Calculations with GLLB-SC in GPAW are used to find at which biaxial strain in the (0001) plane the minimum direct gap of AlInP2 (P3m1) comes to 2.455 eV, within 0.004 eV. The geometries used here come from a prior PBE relaxation. The choice of setting is limited to -0.5, 0, +0.5 and +1 %.

First run: 0 %, giving 2.423 eV. The value is below the target. To find the direction, we run at +0.5 % and get 2.401 eV. From a straight line through the last two points, the target lies at about -0.73 %. The run at -0.5 % gives 2.454 eV. The result meets the target of 2.455 eV within the tolerance. The search ends after three runs.